**Screening of films with (110) faces that contain selenium for a chosen ionisation energy**

I searched 9 films with (110) faces that contain selenium for an ionisation energy of 5.72 eV within 0.03 eV. The ionisation energy of each candidate was computed individually with revTPSS in VASP. The geometry of each crystal comes from a prior relaxation with PBEsol.

Earlier calculations give the band gap for every candidate, as shown below.

| candidate | crystal structure | film | band gap (eV) |
|---|---|---|---|
| Zn5Se3S2(110) | – | 10 Å, S at the surface | 2.016 |
| CsKSe(110) | half-Heusler | 5.7 Å | 2.002 |
| Zn2SeO(110) | – | 8 Å, O at the surface | 0.681 |
| Zn2TeSe(110) | – | 8 Å, Te at the surface | 1.890 |
| LiInSe2(110) | I-42d | 8.4 Å | 2.103 |
| Zn2SeS(110) | – | 8 Å, S at the surface | 2.172 |
| ZnSe(110) | – | 10 Å, Se at the surface | 2.056 |
| Hg5Te3Se2(110) | – | 12 Å, Se at the surface | 0.327 |
| Zn5Se3O2(110) | – | 10 Å, O at the surface | 0.596 |

Earlier results for films with (110) faces that contain selenium show that those with a larger band gap mostly have a higher ionisation energy, and I used this to guide the choice.

I began with Zn2SeS(110), which gave 5.85 eV. As the result was above the target, the next candidate needed a smaller band gap. ZnSe(110), with 2.056 eV, gave 5.70 eV. That places the crystal within the tolerance, and the search among the candidates ended there.